A crystal with a chosen ionisation energy from among films with (10-10) faces

Which of 10 films with (10-10) faces has an ionisation energy of 6.256 eV, within 0.080 eV? Calculations with LDA in CP2K 2026.2 answer this, one candidate at a time. Before these calculations were made, the structures had been relaxed with a different method, PBE.

Previous calculations have already established the band gap of the candidates, and these values are listed here.

```
candidate             crystal structure              film  band gap (eV)
SiC(10-10)                       P6_3mc  10.7 Å, H-capped            2.6
TiSiC2(10-10)                    P6_3mc            11.2 Å            0.5
Na3Sb(10-10)                   P6_3/mmc             4.6 Å            0.4
Al3In3Sb2AsP3(10-10)               P31m            18.9 Å            0.4
Sc2AlN3(10-10)                    P-3m1             8.1 Å            0.7
ZnO(10-10)                     wurtzite             5.7 Å            1.3
MgTe(10-10)                    wurtzite             4.0 Å            2.7
Si(10-10)                      P6_3/mmc  16.7 Å, H-capped            0.6
Al5InN6(10-10)                     P31m            14.4 Å            2.5
Zn3Si2GeN6(10-10)                  P31m            14.0 Å            0.5
```

Previous calculations on films with (10-10) faces indicate that the ionisation energy is mostly higher where the band gap is larger. This relation, limited to films with (10-10) faces, is used to choose the next candidate.

1. Taking Zn3Si2GeN6(10-10) as the first candidate, we obtain an ionisation energy of 5.375 eV.
2. This is too low, so a crystal with a larger band gap comes next: ZnO(10-10), whose band gap is 1.3 eV. It gives 6.294 eV.

That agrees with 6.256 eV within the tolerance, so this crystal is the one we were looking for.